### Finding the strain along [001] under uniaxial stress at which Ag3W4 (Fmm2) reaches a target density

The aim is to find the strain along [001] under uniaxial stress at which Ag3W4 (Fmm2) has a density of 14.93 g/cm³, to within 0.02 g/cm³. The runs use EAM in LAMMPS. Calculations can be done at -4.5, -3, -1.5 and 0 % and at no other setting.

The first run, at −4.5 %, gives 15.26 g/cm³. We are too high at the moment. Since stretching a crystal usually lowers its density, −1.5 % is the sensible next step. It comes out at 15.04 g/cm³. A straight line through the last two runs reaches the target at about 0.0 %. The nearest available setting is 0 %, which gives 14.92 g/cm³. That is within the tolerance, so the search stops here.